# Screening crystals that contain oxygen by minimum direct gap

Goal: a minimum direct gap of 3.6 eV, within 0.1 eV, among 8 crystals that contain oxygen. Method: r2SCAN in GPAW, applied to one candidate after another. These calculations use structures that were relaxed with r2SCAN+D3(BJ). The table gives the known mean atomic mass of each candidate:

| candidate | mean atomic mass (u) |
|---|---|
| SeO2 (Aea2) | 36.99 |
| ZnSnO2 (Pm) | 54.02 |
| WO3 (Cmcm) | 57.96 |
| MoO3 (Ama2) | 35.99 |
| MgTiO3 (P4mm) | 24.03 |
| PbO (P4/nmm) | 111.60 |
| SO2 (Aea2) | 21.35 |
| ZnSn7O8 (Pmm2) | 64.02 |

Earlier results for crystals that contain oxygen show a trend. Those with a higher mean atomic mass mostly have a smaller minimum direct gap. We use this to guide the choice.

The first candidate is SeO2. Its minimum direct gap comes out as 2.3 eV. The result is too low. SO2 has a lower mean atomic mass, namely 21.35 u. It comes out at 3.6 eV. This is the crystal we were looking for. Its result matches the target, 3.6 eV.